### Screening films that contain lithium for a wanted ionisation energy

The question is which of 12 films that contain lithium has an ionisation energy of 2.6 eV, within 0.2 eV. The ionisation energy is calculated for one candidate at a time with r2SCAN in VASP. Earlier calculations give the band gap for every candidate, listed below.

```
candidate         crystal structure    film  band gap (eV)
BaLi2GeS4(100)                I-42m  10.0 Å          2.711
LiGaPb2O6(10-10)              P-31m  18.7 Å          0.347
Li4HN(001)                   I4_1/a   4.9 Å          1.346
Li4PH(001)                   I4_1/a  12.1 Å          1.699
LiGaSe2(110)                  I-42d  10.4 Å          2.832
LiTaO3(11-20)                   R3c   5.2 Å          4.426
Li3ICl2(110)                 I4/mmm   8.2 Å          5.705
LiInO2(110)                I4_1/amd   9.2 Å          2.086
Li2SnF6(10-10)                P-31m   8.7 Å          6.532
NaLiSiH6(110)                 F-43m   5.0 Å          2.800
CaLiN(010)                     Pnma   3.6 Å          0.398
Na5LiC6(010)                   Imm2  18.2 Å          3.638
```

Among films that contain lithium, the earlier results show a trend: a larger band gap mostly comes with a higher ionisation energy. This tells us where to look. The first candidate, LiTaO3(11-20), gives 6.6 eV. Too high, so the next choice is CaLiN(010), whose band gap is smaller at 0.398 eV. The result is 2.4 eV. With this result the crystal counts as a match for 2.6 eV, and no further candidates need to be checked.